# Pressure needed for a given band gap in GaS (P6_3/mmc)

At what pressure does the band gap of GaS (P6_3/mmc) come to 1.86 eV, within a tolerance of 0.04 eV? Calculations with r2SCAN+rVV10 in the unnamed plane-wave code are used to find out. Calculations for this entry are available only at -1, 0, 0.9, 2.1, 4.5, 9, 15, 22.5 and 30 GPa.

The search begins at 0.9 GPa, where the result is 1.75 eV.

Since the result is too low and one run cannot indicate the direction, 9 GPa is tried next, with the result 1.10 eV.

A linear estimate from the last two results puts the target near -0.47 GPa, so the next run is at 0 GPa, the closest setting available, and gives 1.86 eV.

This meets the target of 1.86 eV within the tolerance, and the search is complete.